# Finding the biaxial strain in the (0001) plane that gives AlGa2Sb3 (P3m1) the wanted volume per atom

We searched for the biaxial strain in the (0001) plane that brings the volume per atom of AlGa2Sb3 (P3m1) to 29.324 Å³ within 0.080 Å³, calculating each setting with PBE in VASP 6.6.1. Calculations are available only at -1.6, -0.8, 0, +0.8 and +1.6 %, so the answer is limited to these settings.

The search began at 0 %, where the value is 30.059 Å³. It is known that stretching a crystal usually gives it more volume. As the value so far is too high, the search turned to -0.8 %, where the result was 29.662 Å³. The last two runs, joined by a straight line, suggest roughly -1.48 %, and the nearest setting we could use, -1.6 %, yields 29.276 Å³. That is close enough to the target, 29.324 Å³, and the search stops here after three runs.